### Searching over biaxial strain in the (0001) plane for a target density in Bi2Te3 (R-3m)

The task is to find the biaxial strain in the (0001) plane at which Bi2Te3 (R-3m) has a density of 7.85 g/cm³. A result within 0.01 g/cm³ counts. We use PBE+D3(BJ) in Quantum ESPRESSO 7.5. Our choice is limited to -1.5, -0.75, 0, +0.75 and +1.5 %. Any other setting is outside what we can compute.

Run one, at -0.75 %, gives 8.01 g/cm³.

We are too high at the moment. Recall that stretching a crystal usually lowers its density. This points us to +0.75 %, which gives 7.90 g/cm³.

A linear estimate from the last two runs puts the target near +1.43 %. We take the closest setting we have, +1.5 %. The result is 7.85 g/cm³.

That meets the tolerance. No further runs are needed.